For Ta2Nb3N5 (C2/m), I look for the pressure that brings the lattice parameter b to 3.063 Å, with a tolerance of 0.001 Å. Each run is a PET-OMat-S calculation in UPET. I can only run the calculation at the following settings: 0, 2, 4 and 8 GPa.

I begin at 0 GPa, which gives 3.092 Å.

My result is too high at this point. Since pressure usually shortens the lattice parameters, the next setting should be 2 GPa. It gives 3.084 Å.

If I draw a straight line through the last two results, it meets the target near 7.2 GPa. I run the closest available setting, 8 GPa, and obtain 3.064 Å.

This is within the tolerance, so the search ends here.